AlGaIn2S6 (P-6m2): matching a target lattice parameter c by varying the pressure

The question was at which pressure the lattice parameter c of AlGaIn2S6 (P-6m2) reached 15.21 Å, within 0.01 Å. We answered it with PBEsol calculations in GPAW. The available settings were 0, 1, 2 and 3 GPa. No others could be used.

First we tried 0 GPa. That gave 15.27 Å. So far the result was too high. It is known that pressure usually shortens the lattice parameters. That pointed to 1 GPa as the next setting. The run gave 15.21 Å. That fell within the tolerance. No further run was needed.